TlBr (rock salt): which thickness of a film with (110) faces gives an electron affinity of 2.752 eV, to within 0.040 eV? Calculations with PBEsol in VASP 6.6.1 should answer this. Calculations are limited to the settings 4.6, 9.3, 13.9 and 18.6 Å.

At 4.6 Å the result is 2.331 eV. A value below the target at the end of the range leaves only one direction open. The run with 9.3 Å comes next and gives 2.759 eV. That meets the target of 2.752 eV within tolerance. No further runs needed.